## Determination of the biaxial strain in the (0001) plane required for a given band gap of Si3Ge3N8 (P-6)

We determine the biaxial strain in the (0001) plane for which the band gap of Si3Ge3N8 (P-6) comes to 3.33 eV, within 0.01 eV, by a sequence of calculations with AM05 in VASP 6.6.1. The crystal structures had previously been relaxed with PBEsol. At settings other than -2.25, -1.5, -0.75 and 0 %, no runs could be done.

Starting at 0 %, one obtains 3.15 eV.

The value from the first run is too low, and that run used the extreme setting. Accordingly, the search continues on the one remaining side with -0.75 %, which gives 3.28 eV.

Since the result moved toward the target without reaching it, the next run is made further on, at -2.25 %. It yields 3.35 eV.

A linear estimate from the last two results places the target near -1.82 %. The run is made at -1.5 %, the closest available setting, and yields 3.33 eV.

The result therefore agrees with the target of 3.33 eV within the tolerance, and no further run is needed.